This search looks for the share of Pt replaced by Au at which TiPt8 (I4/mmm) has a volume per atom of 17.17 Å³, within 0.30 Å³. Each run uses SevenNet-0 in SevenNet. Runs are available only at 0, 37.5, 50 and 100 %.

The search starts at 100 %. The result is 17.80 Å³. The starting setting was the most extreme one available. Its value exceeded the target. Settings on the far side do not exist, so the search moved the other way. With 37.5 %, the value is 16.27 Å³. A straight line through the last two runs reaches the target at about 74 %. The nearest available setting is 50 %. It gives 16.52 Å³. The result for 50 % lies on one side of 17.17 Å³, and the result for 100 % lies on the other. No setting lies between 50 % and 100 %. Neither result is close enough. The nearer result belongs to 100 % and is 17.80 Å³. A linear estimate for the target setting is about 75 %.